**The band gap of SiO2 (rutile) as a function of strain along [100] under uniaxial stress: locating a target value**

For SiO2 (rutile), we look for the strain along [100] under uniaxial stress that gives a band gap of 7.714 eV, accepting a deviation of 0.010 eV. The runs are done with VASP 6.6.1 at the HSE06 level. Before these calculations, all structures were relaxed with r2SCAN. Each run must use one of the settings -3, -2, -1 and 0 %. Other settings are not available.

We start at 0 % and obtain 7.645 eV. Because the opening run was made at an extreme setting and already gave a value that is too low, the search can only move in one direction. We continue with -2 %, which yields 7.782 eV. Drawing a straight line through the last two results, we expect the target near -1.0 %. The closest setting we can use is -1 %. It gives 7.708 eV. The target is reached within the tolerance after three runs, and the search is complete.